Our target is a lattice parameter c of 7.225 Å for KAgBr2 (P-3m1), within 0.008 Å. We vary the pressure and calculate each setting with r2SCAN in GPAW 26.7.0. Runs are available at 0, 1, 2 and 3 GPa and at no other setting, so the answer must be one of these.

Our first setting is 3 GPa. It gives 7.182 Å. The last value is too low, and pressure usually shortens the lattice parameters. So we step to 1 GPa, where the calculation returns 7.280 Å. A linear estimate from the last two runs points to about 2.1 GPa. We run at 2 GPa, the closest setting we have, and get 7.227 Å. With this value inside the tolerance, the search is complete after three runs.